Looking through films with (100) faces for a given work function

Goal: a work function of 4.1 eV, within 0.1 eV, among 9 films with (100) faces. The work function comes from LDA calculations in VASP 6.6.1, one candidate at a time. For each candidate, the table below lists the mean nearest-neighbour distance from earlier calculations.

```
candidate          crystal structure                    film  mean nearest-neighbour distance (Å)
Sc2InN3(100)                    C2/m                   4.7 Å                                2.166
CoNi2Si6(100)                   Immm                   3.8 Å                                2.272
Ru5Si3(100)                     Pbam                  13.0 Å                                2.379
Al8Co3(100)                     C2/m                   8.0 Å                                2.390
Zn3Al8In4Pt3(100)                  –  9 Å, In at the surface                                2.555
TaAl2Ni(100)                   I-4m2                   5.6 Å                                2.569
LaAuSb2(100)                  P4/nmm                   6.6 Å                                2.912
TiTaAl4(100)                    P2/m                   6.0 Å                                2.695
VO2(100)                      rutile                  11.3 Å                                1.827
```

For films with (100) faces, those whose mean nearest-neighbour distance is larger have mostly had a work function that is smaller, according to earlier results. That guides which candidate comes next.

I start with VO2(100), which gives 6.0 eV.

Too high, so I pick LaAuSb2(100), whose mean nearest-neighbour distance is larger at 2.912 Å. Its result is 4.2 eV.

So this is the crystal that fits the target of 4.1 eV. The search ends after two runs.